For YFe3 (R-3m), we seek the biaxial strain in the (0001) plane at which the net spin moment per atom equals 1.30 μB within 0.01 μB, using PBE calculations in GPAW 26.7.0. For reference, the available settings are -1.6, -0.8, 0, +0.8 and +1.6 %, and no others.

The first run, at 0 %, gives 1.35 μB.

With the value too high and only one point so far, we add a run at +1.6 %, which gives 1.42 μB.

A linear estimate from the last two runs puts the target near −1.14 %. The closest setting that can be used is −0.8 %, and it gives 1.33 μB.

A linear estimate based on the two most recent runs points to about −1.60 %. Running at the nearest setting, −1.6 %, gives 1.30 μB.

The value of 1.30 μB at −1.6 % is close enough to 1.30 μB, so the search ends here after four runs.